# Finding the biaxial strain in the plane normal to [001] at which BAs (zinc blende) reaches a target minimum direct gap

Exercise: at which biaxial strain in the plane normal to [001] does the minimum direct gap of BAs (zinc blende) reach 3.26 eV, within 0.03 eV? Calculations with PBEsol in the unnamed plane-wave code answer this. Only the settings 0, +3.43, +3.96 and +4.07 % can be used for runs.

We begin at +3.96 % and obtain 2.60 eV. The value is below the target, but one point gives no direction. A second run at +3.43 % gives 2.68 eV.

By a straight line through the last two runs, the target lies at about -0.41 %. Running 0 %, the closest available, yields 3.25 eV. This is within the tolerance, and the search stops here, after three runs.

The runs are listed below in the order in which they were made.

```
strain (%),minimum direct gap (eV)
3.96,2.60
3.43,2.68
0,3.25
```